Searching crystals that contain samarium for a chosen maximum atomic spin moment

Which of 9 crystals that contain samarium has a maximum atomic spin moment of 5.580 μB, within 0.030 μB? To answer this, we calculate the maximum atomic spin moment with PBEsol in FLEUR MaX-R8.1, one candidate at a time. The crystal structures were relaxed beforehand with PBE, a different method from the one used for these values. The following table shows the density of states near the Fermi level of the candidates, as found in earlier calculations.

| candidate | structure | DOS within 0.2 eV of the Fermi level (states/eV per atom) |
|---|---|---|
| SmCuBiO4 | I4mm | 0.87 |
| LiSmHg2 | Heusler | 2.75 |
| SmGa2Pd2 | I4/mmm | 2.34 |
| LaSm | R-3m | 5.02 |
| SmY2ClO4 | P4/mmm | 0.75 |
| SmO | rock salt | 3.68 |
| SmZn2Pd2 | I4/mmm | 2.21 |
| SmAl2Pd2 | I4/mmm | 2.41 |
| CaSm | R-3m | 5.01 |

The choice is guided by earlier results for crystals that contain samarium. In these, a higher density of states near the Fermi level mostly comes with a larger maximum atomic spin moment.

For the first candidate, SmCuBiO4, the maximum atomic spin moment is 5.033 μB. That is too low, so the next candidate should have a higher density of states near the Fermi level: LiSmHg2, at 2.75 states/eV per atom. It gives 5.689 μB. A straight line through the last two results puts the target at a density of states near the Fermi level of about 2.44 states/eV per atom. Of the remaining candidates, SmAl2Pd2 comes nearest, with 2.41 states/eV per atom, and gives 5.599 μB. With this result the search ends: this crystal is the one that was looked for.